Our aim was to locate the share of Ba replaced by Sr at which BaF2 (fluorite) has a density of 4.55 g/cm³, allowing a deviation of 0.04 g/cm³, and we did this through a series of PBEsol calculations in VASP. Only the settings 0, 25, 50, 75 and 100 % were available for runs, and no values between them have been computed.

The search opened with a run at 100 %, which gave 4.35 g/cm³. After the first run, made at an extreme of the range, came out too low, the direction of the search was fixed, and the following run at 50 % produced 4.74 g/cm³. Drawing a straight line through the two most recent results puts the target near 74 %. We therefore chose 75 %, which is as close as the settings allow, and found 4.55 g/cm³. This lies within the tolerance, so the search ended here after three runs.